# Solution: tuning the density of ZrVW (Imma) through the biaxial strain in the (010) plane

I want the biaxial strain in the (010) plane at which ZrVW (Imma) has a density of 10.511 g/cm³, to within 0.010 g/cm³. To find it, I run PET-OMAD-S calculations in UPET. The settings available to me are -1.2, 0, +1.2 and +2.4 %, and nothing in between.

A first run at -1.2 % yields 10.671 g/cm³. 0 % is the next setting I try, because the value is too high and stretching a crystal usually lowers its density. It yields 10.591 g/cm³.

The straight line through the last two runs crosses the target at about +1.2 %. I therefore calculate at +1.2 %, the nearest setting, which yields 10.509 g/cm³. This is within the tolerance, so the search ends here after three runs.